Among 9 crystals that contain sulfur, one with a bulk modulus of 79.4 GPa, within 1.0 GPa, is wanted. The calculations are done with PET-OMat-S in UPET 0.3.1, candidate by candidate. The table below collects the volume per atom of the candidates, taken from earlier calculations.

| candidate | volume per atom (Å³) |
|---|---|
| Ge5Se3S2 (R-3m) | 21.668 |
| CdCu2SiS4 (Aem2) | 20.014 |
| CdPb3Se2S2 (R-3m) | 26.834 |
| Mg3FeS8 (R-3) | 17.401 |
| Sn3PbSeS3 (P4/mmm) | 26.275 |
| CdAg2PbTeS3 (Cm) | 28.112 |
| Mg3Se2S (I-4m2) | 25.620 |
| Sc2CS (P3m1) | 20.127 |
| Mg3HgSeS3 (P3m1) | 24.968 |

The choice of candidate is guided by earlier results for crystals that contain sulfur, in which a larger volume per atom mostly came with a lower bulk modulus.

The search starts with CdCu2SiS4, which gives 58.8 GPa. The value falls short of the target, so we go to a smaller volume per atom. For Mg3FeS8 (volume per atom 17.401 Å³), the result is 78.8 GPa. With a result this close to 79.4 GPa, this crystal is the answer, found after two runs.